## Finding the biaxial strain in the (100) plane at which WMoSe2S2 (Cm) reaches a target density

Calculations with r2SCAN+D3(BJ) in VASP are used to find the biaxial strain in the (100) plane at which the density of WMoSe2S2 (Cm) equals 7.070 g/cm³ to within 0.020 g/cm³. Within this work, runs are possible at -1.5, -0.75, 0, +0.75 and +1.5 % and at no other settings.

A first run is made at 0 % and gives 7.217 g/cm³. It is known that stretching a crystal usually lowers its density. With the present value too high, the next run therefore uses +0.75 %, which yields 7.141 g/cm³. According to a linear estimate from the last two runs, the target lies near +1.45 %. The closest available setting, +1.5 %, gives 7.066 g/cm³. Here the tolerance is met, and the search stops after three runs in total.